Among 9 crystals of space group Imm2, the aim was to find one with a maximum instantaneous d-shell moment of 1.519 μB, within 0.020 μB. Each candidate was calculated separately with PBEsol+DMFT in w2dynamics. For the geometry, structures that had previously been relaxed with PBEsol were used. The DMFT results are for the paramagnetic state at 600 K.

The table below lists the maximum lasting d-shell moment of each candidate, taken from earlier calculations.

| candidate | max. lasting moment of a d shell (μB) |
|---|---|
| ZrWMoN3 | 0.16 |
| TiTaWC3 | 0.09 |
| MnCoSn2 | 2.65 |
| TiTaVC3 | 0.20 |
| ZrVMoN3 | 0.22 |
| ZrTiNbN3 | 0.11 |
| TiTaSiC3 | 0.07 |
| ZrCrMoN3 | 0.58 |
| ZrHfTiN3 | 0.15 |

Among crystals of space group Imm2, a larger maximum lasting d-shell moment had mostly come with a larger maximum instantaneous d-shell moment in earlier results, so this trend was followed when picking candidates.

1. The search began with TiTaVC3. Its maximum instantaneous d-shell moment came out as 1.745 μB.
2. Because the result was too high, the search turned to a smaller maximum lasting d-shell moment. TiTaSiC3, with a maximum lasting d-shell moment of 0.07 μB, gave 1.498 μB.
3. Since the result was below the target, I moved to a larger maximum lasting d-shell moment and took ZrTiNbN3 (0.11 μB). This gave 1.605 μB.
4. Since the result was above the target, I moved to a smaller maximum lasting d-shell moment and took TiTaWC3 (0.09 μB). This gave 1.508 μB.

This crystal was therefore the one sought, found after four runs.